Screening tungsten-doped crystals that contain nitrogen by substitution energy

The question is which of 10 tungsten-doped crystals that contain nitrogen has a substitution energy of 1.38 eV, within 0.09 eV. I calculated the substitution energy one candidate at a time with PBEsol in VASP.

Earlier calculations give the change in volume per atom of each candidate, listed in the table below.

| candidate | crystal structure | defect | change in volume (%) |
|---|---|---|---|
| InN | wurtzite | W-doped, cell of 36 atoms | 0.9 |
| Hf3C2N | I4/mmm | W-doped, cell of 30 atoms | −1.1 |
| TaNb2N3 | Amm2 | W-doped, cell of 30 atoms | −0.5 |
| HfTi2CN2 | P3m1 | W-doped, cell of 24 atoms | −1.4 |
| Zr2Hf2CN3 | R-3m | W-doped, cell of 32 atoms | −1.1 |
| TiNbCN | P4/mmm | W-doped, cell of 32 atoms | −0.5 |
| NbCrN | P4/nmm | W-doped, cell of 24 atoms | −0.6 |
| Ti2NbN3 | I4/mmm | W-doped, cell of 30 atoms | −0.5 |
| NbMo3N4 | P-6m2 | W-doped, cell of 32 atoms | −0.4 |
| Hf3TiN4 | Pmmm | W-doped, cell of 32 atoms | −0.9 |

In earlier results for tungsten-doped crystals that contain nitrogen, the ones with a larger change in volume per atom mostly had a lower substitution energy, which is what I used here.

1. I started with W-doped HfTi2CN2, which gives 2.45 eV.
2. Since the value is too high, the next choice is W-doped NbCrN, whose change in volume per atom is larger at −0.6 %. The result is 1.79 eV.
3. This is too high, so a crystal with a larger change in volume per atom is next: W-doped NbMo3N4, with −0.4 %. It gives 1.39 eV.

That matches 1.38 eV, so this is the crystal I was after, found in three runs.